We search among 9 point defects in crystals that contain sulfur for one with a change in volume per atom of 1.887 % within 0.100 %, computing one candidate after the other with rev-vdW-DF2 in VASP 6.6.1. From earlier calculations we already know the distance to the site's neighbours of every candidate. The table collects these values.

| candidate | crystal structure | defect | mean distance to neighbours (Å) |
|---|---|---|---|
| GeS | Pnma | 12.5% In | 2.696 |
| WSeS | P-6m2 | Fe-doped, cell of 24 atoms | 2.364 |
| MoTeS | P3m1 | 8.33% Bi | 2.868 |
| TaMoTe3S | P3m1 | 16.7% Bi | 2.963 |
| ZrVSe2S2 | P-3m1 | N-doped, cell of 24 atoms | 2.059 |
| TaWSeS3 | P3m1 | As-doped, cell of 24 atoms | 2.573 |
| HfReSe2S2 | P-6m2 | As-doped, +2.4% biaxial strain in the (0001) plane, cell of 24 atoms | 2.664 |
| Ga4TeSe2S | P3m1 | Cl-doped, cell of 32 atoms | 2.640 |
| Pt4Se7S | Pm | Fe-doped, cell of 24 atoms | 2.380 |

Among point defects in crystals that contain sulfur, a larger distance to the site's neighbours mostly goes with a larger change in volume per atom, according to earlier results. This guides our choice of candidates.

A first calculation for GeS with 12.5% In yields 0.980 %. We need a larger distance to the site's neighbours and take MoTeS with 8.33% Bi, with 2.868 Å. It returns 1.837 %. MoTeS with 8.33% Bi yields 1.837 % and meets the target. The search takes two runs.